Screening films that contain phosphorus by ionisation energy

Which of 10 films that contain phosphorus reaches an ionisation energy of 5.21 eV, within 0.03 eV? We answer by computing candidates in turn with LDA in GPAW. We used structures relaxed previously with r2SCAN.

Earlier calculations give the band gap of each candidate, as listed below.

| candidate | crystal structure | film | band gap (eV) |
|---|---|---|---|
| Ga4InP5(010) | Cm | 3.9 Å | 1.8 |
| CaZn2P2(10-11) | P-3m1 | 12.3 Å | 0.9 |
| Al3Ga2P5(010) | Cm | 3.9 Å | 2.1 |
| AlGaInP3(010) | Cm | 5.9 Å | 0.6 |
| AlGa2P3(100) | C2 | 17.3 Å | 1.1 |
| BP(10-10) | wurtzite | 11.0 Å | 0.5 |
| Al2GaAsP2(010) | Imm2 | 9.8 Å | 0.8 |
| YPO4(110) | I4_1/amd | 12.2 Å | 4.7 |
| Al2GaAs2P(010) | Imm2 | 5.9 Å | 0.5 |
| BPS4(100) | I-4 | 5.3 Å | 2.3 |

In earlier results for films that contain phosphorus, a larger band gap usually accompanies a higher ionisation energy. Candidates are chosen with this in mind.

1. The search begins with AlGa2P3(100). Its ionisation energy is 5.59 eV.
2. This exceeds the target. The next candidate has a smaller band gap. We choose BP(10-10), with 0.5 eV, which yields 5.22 eV.

With this result inside the tolerance, the search identifies this crystal and stops.